A density of 2.1 g/cm³ is wanted, within 0.2 g/cm³. The candidates are 13 crystals of three elements. Each is calculated in turn, with PBE in VASP. For each candidate, the mean atomic mass is known in advance. The values are as follows.

```
candidate                  mean atomic mass (u)
BeCd2Se3 (P4mm)                              78
WSiB4 (P4/mmm)                               43
PrYSe3 (cubic perovskite)                    93
LuGe3O (Pm-3m)                               82
BeRhS3 (P6/mmm)                              42
LaScCl6 (Fm-3m)                              50
LiAl3O (P-3m1)                               21
BiCl3O (Pm-3m)                               66
Be3CdTe4 (P1)                                81
Sc3Ga2As (P6/mmm)                            58
BaZrO3 (Immm)                                55
Si3B2C2 (P4/mmm)                             19
NaTa3O2 (P4/mmm)                            100
```

Among crystals of three elements, a higher mean atomic mass has mostly been found together with a higher density. The choice of candidates is guided by this.

For Be3CdTe4, taken first, a density of 5.2 g/cm³ is found. The value is too high. The next candidate, LaScCl6, has a lower mean atomic mass (50 u). For it, 2.2 g/cm³ is obtained. The crystal sought has therefore been found.